# Selecting among sheets that contain oxygen by effective electron mass

Using r2SCAN+rVV10 in VASP, the effective electron mass was computed candidate by candidate to find, among 13 sheets that contain oxygen, one at 0.60 mₑ within 0.04 mₑ. For each candidate, the minimum direct gap had been obtained in earlier calculations. These values are shown below.

| candidate | form | minimum direct gap (eV) |
|---|---|---|
| B2O3 | 2 layers | 6.3 |
| PbO | 4 layers | 2.0 |
| ZnGeSn2O4 | single layer | 2.7 |
| HfSnO3 | 2 layers | 3.7 |
| ZnPbO2 | 3 layers | 1.7 |
| GeO | 5 layers | 1.6 |
| SnPb3O4 | 2 layers | 1.7 |
| Hg2MoO4 | single layer | 2.8 |
| Tl2O | 4 layers | 1.0 |
| NbSn2BiO6 | 2 layers | 2.5 |
| MoO3 | 3 layers | 3.2 |
| WMoO6 | single layer | 2.6 |
| CdH2O2 | 4 layers | 2.4 |

Candidates were chosen according to earlier findings for sheets that contain oxygen, in which a larger minimum direct gap mostly accompanied a larger effective electron mass.

The search started with GeO and obtained 0.32 mₑ. The result fell short of the target, so a candidate with a larger minimum direct gap was calculated next. For NbSn2BiO6, with 2.5 eV, the result was 1.26 mₑ. Drawing a straight line through the last two results gave an estimated minimum direct gap of about 1.9 eV. The closest remaining candidate was PbO, with 2.0 eV, which gave 0.59 mₑ. This crystal was therefore identified as the one sought, and the search ended after three runs.